We ask at which biaxial strain in the (0001) plane the strain normal to the plane of Si3Ge2SnC2 (P3m1) reaches 0.869 % within 0.080 %, and answer this with LDA calculations in GPAW 26.7.0. We compute this quantity only at -2, -1, +1 and +2 %.

The first run, at -1 %, gives 0.407 %.

The value so far is too low. Since a crystal that is stretched in a plane usually gets thinner across it, the next run uses -2 %, which gives 0.873 %. This run satisfies the tolerance and completes the search.